**Searching among films that contain iron for a wanted net spin moment per atom**

Here we search 15 films that contain iron for one with a net spin moment per atom of 2.0 μB, with a tolerance of 0.1 μB. Each step is a PBEsol calculation in the unnamed plane-wave code for a single candidate.

The table below lists the density of states near the Fermi level of each candidate, taken from earlier calculations.

```
candidate           crystal structure                    film  DOS within 0.2 eV of the Fermi level (states/eV per atom)
FeNiB(010)                       Ima2                   7.5 Å                                                        0.8
MnFe2Ni9(0001)                  P-3m1                  18.2 Å                                                        0.8
FeNi3Si4(001)                       –  9 Å, Fe at the surface                                                        0.5
FeNi3(100)                     I4/mmm                   7.0 Å                                                        1.1
FeCo2Ni4(11-20)                  R-3m                   4.9 Å                                                        1.3
MnFeCo2Ni2Pt2(110)                  –  8 Å, Fe at the surface                                                        1.0
Fe2CoNiB2(110)                   Fmm2                   5.3 Å                                                        0.8
FeCo2Pt(110)                     Pmmm                   8.4 Å                                                        1.0
RbFe2Bi2(101)                  I4/mmm                  10.5 Å                                                        0.6
FeCo2Cu(001)                        –  8 Å, Cu at the surface                                                        0.8
MnFe2Ni3B3(010)                     –  8 Å, Mn at the surface                                                        0.7
Sr3Fe2O5(010)                    Immm                   5.7 Å                                                        0.5
FeCo6(11-20)                     R-3m                   3.7 Å                                                        1.3
FeNi(10-10)                      R-3m                   5.7 Å                                                        1.1
MnFeNiPt(110)                    P4mm                   7.6 Å                                                        0.9
```

A useful pattern from earlier results: among films that contain iron, a higher density of states near the Fermi level mostly comes with a larger net spin moment per atom. We will use this as a guide.

First up is FeCo2Pt(110), for which we obtain 1.6 μB. To bring the value up toward the target, we try FeCo6(11-20), with a higher density of states near the Fermi level of 1.3 states/eV per atom. The result is 1.9 μB. We are now close enough to the target of 2.0 μB, and this crystal is the one we wanted.